We look for the biaxial strain in the (001) plane that gives Fe6Co2Ni3Pt (Pm) a density of 9.70 g/cm³, within 0.02 g/cm³. Each run is a PBE calculation in VASP 6.6.1. Runs were possible at a fixed set of settings only. These were -1.2, 0, +1.2 and +2.4 %.

The search begins at 0 %, with a result of 9.67 g/cm³. The search tries −1.2 % next and gets 9.75 g/cm³. The reason for this choice is simple. The value was too low, and stretching a crystal usually lowers its density. The best the search can offer is 0 %, with 9.67 g/cm³. It is not within the tolerance. The target of 9.70 g/cm³ lies between the results for the neighbouring settings −1.2 % and 0 %. On a straight line between those results, it would be reached at about −0.4 %.